A search was undertaken among 13 crystals that contain sulfur for a Debye temperature of 327.3 K, within 9.0 K. Candidates are treated individually, with PET-OMAD-S in UPET 0.3.1. Each candidate's mean atomic mass, known beforehand, is given in the following table.

<table>
<tr><th>candidate</th><th>structure</th><th>mean atomic mass (u)</th></tr>
<tr><td>Li2AlBS4</td><td>I-4</td><td>22.49</td></tr>
<tr><td>ZnHgSiSe2S2</td><td>C2</td><td>73.73</td></tr>
<tr><td>InTlS2</td><td>I4/mcm</td><td>95.83</td></tr>
<tr><td>MgPb4Se2S3</td><td>Cm</td><td>110.72</td></tr>
<tr><td>Na3SbS3</td><td>R3c</td><td>40.99</td></tr>
<tr><td>CdZnS2</td><td>P-4m2</td><td>60.48</td></tr>
<tr><td>Cd4Te3S</td><td>Cm</td><td>108.06</td></tr>
<tr><td>Ga2S3</td><td>R-3c</td><td>47.13</td></tr>
<tr><td>Zn3CdS4</td><td>P-43m</td><td>54.60</td></tr>
<tr><td>MgGeS3</td><td>R-3</td><td>38.62</td></tr>
<tr><td>Rb2S</td><td>antifluorite</td><td>67.67</td></tr>
<tr><td>Li2TiCu2S4</td><td>Cm</td><td>35.23</td></tr>
<tr><td>HfZnCu2S4</td><td>I-4</td><td>62.40</td></tr>
</table>

Earlier results for crystals that contain sulfur show that those with a higher mean atomic mass mostly have a lower Debye temperature, and this guides the choice of candidates.

The first candidate is Rb2S, whose Debye temperature comes out as 156.3 K.

Since the value falls short of the target, the next candidate was chosen with a lower mean atomic mass. This is Li2AlBS4, at 22.49 u, and the result was 432.4 K.

Joining the last two results by a straight line gives a mean atomic mass of about 39.69 u for the target. Among those left, MgGeS3 (38.62 u) is nearest, and its result was 385.0 K.

The last two results, taken on a straight line, point to a mean atomic mass of approximately 58.26 u. This is best matched among the remaining crystals by CdZnS2, with 60.48 u. The result was 275.5 K.

A straight line through the last two results places the target at a mean atomic mass of about 50.14 u. Of the remaining candidates, Ga2S3 comes nearest, at 47.13 u, and it gave 329.0 K.

The result matches the target of 327.3 K, so this is the crystal that was looked for.